## Finding the biaxial strain in the (001) plane at which YTiGe (P4/nmm) reaches a wanted strain normal to the plane

At which biaxial strain in the (001) plane does the strain normal to the plane of YTiGe (P4/nmm) reach 1.608 %, within 0.200 %? We answer this with PBEsol calculations in GPAW 26.7.0. Runs can be performed at -2.4, -1.2, +1.2 and +2.4 %, but not at any intermediate setting.

A first run at +2.4 % gives -1.540 %.

So far the value is too low. We know that a crystal that is stretched in a plane usually gets thinner across it, so the search continues with -1.2 % and obtains 0.815 %.

The last two runs suggest, on a straight line, a setting of about -2.4 %. We use -2.4 % and get 1.652 %.

This is within the tolerance, so the search ends here after three runs.